The pressure required for a chosen Grüneisen parameter in Ti (hcp)

The problem is to find the pressure at which the Grüneisen parameter of Ti (hcp) reaches 0.83, within 0.02. Calculations with PBEsol in VASP 6.6.1 are used to answer it. Only the settings 0, 5, 10 and 15 GPa may be used for runs. Intermediate values are not accessible.

We begin at 0 GPa, which yields 1.10. The first run was made at the extreme setting, and the value obtained is too high. Only settings on one side remain, so 10 GPa is taken next. It gives 0.84. This lies within the tolerance of the target, and the search ends here after two runs.